The task is to find which of 8 crystals of space group P3_121 has a minimum direct gap of 3.67 eV, give or take 0.20 eV. Each candidate is calculated in turn with LDA, using GPAW. The table below gives the volume per atom for each candidate, taken from earlier calculations.

```
candidate  volume per atom (Å³)
BeF2                      10.17
Ga2O3                     13.07
Al2O3                     11.89
GeO2                      12.91
HgTe                      28.59
Se                        22.83
TiO2                      19.19
SiO2                      12.24
```

In earlier results for crystals of space group P3_121, the volume per atom and the minimum direct gap have mostly moved in opposite directions, so that a larger volume per atom meant a smaller minimum direct gap. The search follows this trend. The calculation for BeF2, the first candidate, gives 8.56 eV. This is too high, so the next candidate should have a larger volume per atom: Se, with 22.83 Å³. It gives 0.23 eV. A linear estimate from the two latest results suggests a volume per atom of roughly 17.60 Å³. Among those not yet tried, TiO2 is nearest, with 19.19 Å³. Its result is 3.58 eV. This result is within the tolerance, and so this crystal is the answer to the search.